The task: among 12 crystals that contain indium, find one with a bulk modulus of 210.31 GPa, within 6.00 GPa. Each candidate takes a PET-MAD-S 1.6+D3(BJ) calculation in UPET, run one after another.

From earlier calculations we already know the mean nearest-neighbour distance for each candidate:

<table>
<tr><th>candidate</th><th>structure</th><th>mean nearest-neighbour distance (Å)</th></tr>
<tr><td>Ga2In4Se5S</td><td>Cm</td><td>2.515</td></tr>
<tr><td>YSc2InN4</td><td>C2/m</td><td>2.268</td></tr>
<tr><td>YIn2N3</td><td>P-3m1</td><td>2.348</td></tr>
<tr><td>Sc4AlIn3N8</td><td>Cm</td><td>2.196</td></tr>
<tr><td>GaInSeS</td><td>R3m</td><td>2.497</td></tr>
<tr><td>GaIn4Sb4P</td><td>Cm</td><td>2.641</td></tr>
<tr><td>AlGa2In3P6</td><td>Cm</td><td>2.398</td></tr>
<tr><td>In5As2P3</td><td>R3m</td><td>2.565</td></tr>
<tr><td>In5SbAs4</td><td>I-4m2</td><td>2.652</td></tr>
<tr><td>GaInAs2</td><td>R3m</td><td>2.490</td></tr>
<tr><td>InBiSb4Te9</td><td>Cm</td><td>2.993</td></tr>
<tr><td>YSc5InN7</td><td>Cm</td><td>2.228</td></tr>
</table>

Among crystals that contain indium, a larger mean nearest-neighbour distance mostly goes with a lower bulk modulus, according to earlier results. This helps us choose. First comes YIn2N3: 172.91 GPa. Since the value is too low, the next candidate has a smaller mean nearest-neighbour distance: YSc5InN7 with 2.228 Å, giving 185.94 GPa. That is too low, so the next crystal should have a smaller mean nearest-neighbour distance: Sc4AlIn3N8, with 2.196 Å. It gives 208.80 GPa. This crystal meets the target within the tolerance, and the search ends after three runs.